To find which of 9 crystals of three elements has a transverse speed of sound of 2.223 km/s, within 0.040 km/s, we run SevenNet-0 calculations in SevenNet on one candidate at a time. The mean atomic mass of every candidate is already known:

| candidate | structure | mean atomic mass (u) |
|---|---|---|
| GaBi3O6 | R3 | 79 |
| Ni2PdPt | C2/m | 105 |
| TiNiSn | half-Heusler | 75 |
| NiRuSi2 | Pmn2_1 | 54 |
| ScTlS2 | P6_3/mmc | 78 |
| Ca2ZnO3 | P-6m2 | 32 |
| WMo2N | P6_3/mmc | 97 |
| Cr3GaN | Pm-3m | 48 |
| RbNiF3 | cubic perovskite | 40 |

Earlier results for crystals of three elements show that those with a higher mean atomic mass mostly have a lower transverse speed of sound. We use this to guide the choice.

Starting with RbNiF3, we get a transverse speed of sound of 2.623 km/s. This lies above the target. A crystal with a higher mean atomic mass comes next, namely NiRuSi2 (54 u), and the result is 2.784 km/s. The result for NiRuSi2 moved away from the target, against the rule of thumb, so mean atomic mass is not all that counts. We continue the search. Since the value is too high, the next candidate has a higher mean atomic mass: GaBi3O6 with 79 u, giving 1.426 km/s. That is too low, so the next crystal should have a lower mean atomic mass: TiNiSn, with 75 u. It gives 2.216 km/s. That matches 2.223 km/s closely enough, and we have found our crystal.